The search looks among 10 point defects in crystals that contain magnesium for one with a maximum gap near the Fermi level of 4.6 eV, within 0.1 eV. Each candidate is calculated in turn with PBEsol in Quantum ESPRESSO. The following table shows the distance to the site's neighbours for each candidate, taken from earlier calculations.

| candidate | crystal structure | defect | mean distance to neighbours (Å) |
|---|---|---|---|
| MgZnCd2Se4 | Amm2 | Al-doped, cell of 32 atoms | 2.430 |
| Mg4ZnO5 | C2/m | 25% Li | 2.151 |
| MgSiO3 | C2/m | 16.7% Al | 1.774 |
| MgZnGeO4 | Imma | N-doped, cell of 28 atoms | 1.971 |
| RbMgBO3 | P6_3/mmc | Ge-doped, cell of 36 atoms | 1.778 |
| Mg3ZnO4 | Pmm2 | 16.7% Li, +0.75% biaxial strain in the (010) plane | 2.085 |
| Mg2SiO4 | spinel | 25% Ga | 1.858 |
| MgZnCdO3 | P3m1 | F-doped, cell of 24 atoms | 2.333 |
| MgZn2O3 | P-3m1 | Ag-doped, +3% biaxial strain in the (0001) plane, cell of 24 atoms | 2.278 |
| MgZnTe2 | P3m1 | 16.7% As | 2.594 |

In point defects in crystals that contain magnesium, the distance to the site's neighbours and the maximum gap near the Fermi level mostly move in opposite directions, as earlier results show. Those with a larger distance to the site's neighbours thus tend to have a smaller maximum gap near the Fermi level. This guided the search.

The search starts with MgZnTe2 with 16.7% As. The result is 1.0 eV. The result is below the target. So the next candidate has a smaller distance to the site's neighbours: N-doped MgZnGeO4, at 1.971 Å. It gives 1.2 eV. The value is too low. The search moves to a smaller distance to the site's neighbours. MgSiO3 with 16.7% Al, with 1.774 Å, gives 4.6 eV. The crystal meets the condition. The search took three runs.